**Al3Cu3Ir2 (P-6m2): finding the right pressure for a target lattice parameter a**

Goal for Al3Cu3Ir2 (P-6m2): find the pressure at which its lattice parameter a reaches 4.1401 Å, within 0.0030 Å. We calculate this with MACE-MPA-0 in MACE. The available settings are limited to 0, 2, 4, 6 and 8 GPa, and the answer must be sought among these.

First run at 6 GPa: 4.1529 Å. 8 GPa is the next setting to try, since the current value is too high and pressure usually shortens the lattice parameters. It comes out at 4.1394 Å. This falls within the tolerance of the target, and the search ends after two runs. By interpolation between runs, 4.1401 Å exactly would sit at about 7.90 GPa.